Finding a chosen bulk modulus among crystals of space group P6/mmm

Using UPET 0.3.1 with PET-OMAD-S, the bulk modulus is calculated for one of 11 crystals of space group P6/mmm after another, until one comes within 8 GPa of 97 GPa. Earlier calculations already give the formation energy for every candidate, as listed here.

```
candidate	formation energy (eV/atom)
HfTi3B8	-1.0899
BaSrCd10	-0.2500
VB2	-0.7964
YSi2	-0.6210
CaMg10Cd	0.0912
Hf3AlB8	-0.7701
ZrBe5	-0.2494
LiZn2	-0.1662
HfNbB4	-0.9278
ZrNbB4	-0.9461
Hf3TaB8	-0.9794
```

Among crystals of space group P6/mmm, a higher formation energy has mostly gone with a lower bulk modulus in earlier results. That is a useful guide for picking the next candidate.

The first candidate is CaMg10Cd, and its bulk modulus comes out as 30 GPa. To bring the value up, a crystal with a lower formation energy is needed. LiZn2, with a formation energy of -0.1662 eV/atom, gives 60 GPa. A straight line through the last two results puts the target at a formation energy of about -0.4837 eV/atom. Of the candidates left, YSi2 comes nearest, at -0.6210 eV/atom, and gives 86 GPa. A linear estimate based on the last two results gives a formation energy of about -0.8134 eV/atom. Since VB2 is nearest among those left, at -0.7964 eV/atom, it is calculated next and gives 283 GPa. The last two results, joined by a straight line, suggest a formation energy of about -0.6308 eV/atom. Next is therefore Hf3AlB8, at -0.7701 eV/atom, the nearest remaining candidate, giving 228 GPa. Here the search comes to an end. Going by the rule that guided it and the results in hand, the crystal being sought would have a formation energy between -0.7701 eV/atom and -0.6210 eV/atom. None of the candidates still untried falls there. For reference, the closest result was 86 GPa, obtained for YSi2.